**Which thickness of a film with (110) faces gives CdO (zinc blende) the minimum direct gap we want?**

I want the minimum direct gap of CdO (zinc blende) to come to 0.41 eV, within 0.02 eV, and I search for the thickness of a film with (110) faces that achieves this with PBEsol calculations in CP2K. I can only run the calculations at 5.4, 7.2, 9 and 10.8 Å, so the answer must be picked from these settings.

I begin with 7.2 Å, which yields 0.61 eV. I am above the target and do not yet know in which direction to go. At 9 Å I get 0.49 eV.

The last step went the right way but not far enough, so I go further, to 10.8 Å. This gives 0.42 eV. That is within the tolerance, which ends the search.

Here are all of these runs in one table, in the order I carried them out.

| thickness (Å) | minimum direct gap (eV) |
|---|---|
| 7.2 | 0.61 |
| 9 | 0.49 |
| 10.8 | 0.42 |